This search looks for the shear strain between [001] and [010] that gives TaNb2P3 (Cm) a mean nearest-neighbour distance of 2.503 Å, with a tolerance of 0.002 Å. All runs use PET-OMat-S in UPET 0.3.1. The available settings are limited to 0, +1.5, +3 and +4.5 %.

Starting at +3 % gives a value of 2.518 Å. Since the value is too high and its trend unknown, the next run goes to 0 % and gives 2.542 Å. A linear estimate from the last two results puts the target near +4.9 %. The closest setting is +4.5 %, which gives 2.503 Å. This is within the tolerance. The search ends after three runs.